# Finding the biaxial strain in the (0001) plane at which Cd2TeS (P3m1) attains a chosen density

I sought the biaxial strain in the (0001) plane at which the density of Cd2TeS (P3m1) reaches 5.34 g/cm³ within 0.01 g/cm³, using Stillinger-Weber calculations in LAMMPS 22 Jul 2025. Calculations can be carried out only at the following settings: 0, +1, +2 and +3 %.

My first run used 0 % and gave a value of 5.48 g/cm³.

Given that stretching a crystal usually lowers its density, and that the value so far was too high, the appropriate next setting was +2 %. At this setting I found 5.33 g/cm³. This lies within the tolerance around the target of 5.34 g/cm³, so I ended the search after two runs.